# The Fermi velocity of crystals of two elements and the search for a target value

Among 10 crystals of two elements, one with a Fermi velocity of 6.20 ×10⁵ m/s (tolerance 0.20 ×10⁵ m/s) is sought. Each candidate is calculated in turn with WC in Quantum ESPRESSO. Each structure was first relaxed with PBE.

Already available for all candidates is the mean atomic mass:

\begin{tabular}{lr}
\hline
candidate & mean atomic mass (u) \\
\hline
CoRh (WC type) & 81 \\
WN (WC type) & 99 \\
PtW3 (Cu3Au type) & 187 \\
PtBi (NiAs type) & 202 \\
PtTe2 (CdI2 type) & 150 \\
ScAg2 (I4/mmm) & 87 \\
Co3Ru (P-6m2) & 69 \\
NiPt (CsCl type) & 127 \\
WMo2 (Fmmm) & 125 \\
Fe3Pd (P-6m2) & 68 \\
\hline
\end{tabular}

Earlier results for crystals of two elements show that those with a higher mean atomic mass mostly have a higher Fermi velocity. This guides the choice. First: PtBi, giving 8.68 ×10⁵ m/s. Above the target, so a lower mean atomic mass is needed: PtTe2, at 150 u, gives 5.12 ×10⁵ m/s. Too low, hence PtW3, with mean atomic mass 187 u, which is higher. It gives 6.09 ×10⁵ m/s. This matches 6.20 ×10⁵ m/s within the tolerance, so this crystal is the one looked for.